**Tuning the lattice parameter b of Zn4Te3Se (Amm2) by share of Zn replaced by Ga**

Problem: for Zn4Te3Se (Amm2), which share of Zn replaced by Ga brings the lattice parameter b to 8.47 Å within 0.01 Å? Each trial is a PBEsol calculation in GPAW. Runs are possible only at 0, 6.25, 12.5 and 25 %.

Start at 0 %: the result is 8.42 Å. Since the first run sat at the end of the range and came out too low, the search can move in one direction only. Step: 12.5 %, giving 8.52 Å.

The last two runs, joined by a straight line, meet the target at about 6.3 %. At 6.25 %, the nearest setting, the result is 8.47 Å. This lies within the tolerance, so the search ends after three runs.